Calculations with LDA in VASP 6.6.1, one candidate at a time, are used to find which of 12 crystals that contain mercury has a formation energy of -0.2526 eV/atom, allowing 0.0300 eV/atom. The mean atomic mass of all candidates is already available and is shown below.

| candidate | structure | mean atomic mass (u) |
|---|---|---|
| Hg5Te2S3 | I4/mmm | 135.43 |
| Mg2ZnCd2HgTe6 | C2 | 108.75 |
| CdHgPF | P-6m2 | 90.74 |
| Hg8Te4Se3S | P3m1 | 149.01 |
| BeHg4Te5 | Imm2 | 144.94 |
| ZnHgPt2Si4 | P-3m1 | 96.06 |
| KHgCO3F | P-6m2 | 45.53 |
| MgHgS2 | R3m | 72.25 |
| Mg2Hg2Te2SeS | Pmm2 | 102.00 |
| Hg4TeO7 | F-43m | 86.83 |
| HgS | P6_3mc | 116.33 |
| AgAuHgSiS4 | I-4 | 82.72 |

The choice is guided by a trend seen in earlier results for crystals that contain mercury: those with a higher mean atomic mass mostly have a higher formation energy as well.

To start with, Hg8Te4Se3S is calculated and gives -0.1420 eV/atom. Since the value is above the target, the search moves to a crystal with a lower mean atomic mass, namely BeHg4Te5 (144.94 u), which gives -0.1563 eV/atom. That is too high, so the next candidate should have a lower mean atomic mass: Hg5Te2S3, with 135.43 u. It gives -0.0940 eV/atom. The result for Hg5Te2S3 moved away from the target, against the rule of thumb, so the mean atomic mass is evidently not all that counts. The search goes on. Being too high, the result points towards a lower mean atomic mass, so Mg2ZnCd2HgTe6 is tried next. Its mean atomic mass is 108.75 u, and it yields -0.4796 eV/atom. A straight line through the last two results puts the target at a mean atomic mass of about 124.46 u. Of the crystals left, HgS comes closest with 116.33 u, and it gives -0.2450 eV/atom. The result sits close enough to the target to settle the matter, and the search ends with this crystal after five runs.